Calculations with SIESTA 5.4.2 at the LDA level were used to find the biaxial strain in its plane for which the film height of FeBr2 (single layer) lies within 0.005 Å of 2.946 Å. I could run the calculations only at the following settings: 0, +1, +2 and +3 %.

I began at +1 %, which gave 2.980 Å. The value was too high. Since one run alone does not indicate the direction, a second run followed at +2 %, giving 2.948 Å. The result meets the target of 2.946 Å within the tolerance, which ended the search after two runs.